At which share of S replaced by Se does the Debye temperature of PbS (rock salt) equal 207.5 K, within 1.0 K? PBE calculations in VASP are used to answer this. Runs are available at 0, 25, 50, 75 and 100 % and at no intermediate or further settings.

A first run at 100 % results in 195.0 K.

The first run used a setting at one end of the available range, and the result was too low. Only settings on one side are therefore left, and 50 % was run next. It gave 207.0 K.

This meets the target within the tolerance. The search stops here, with two runs made in total.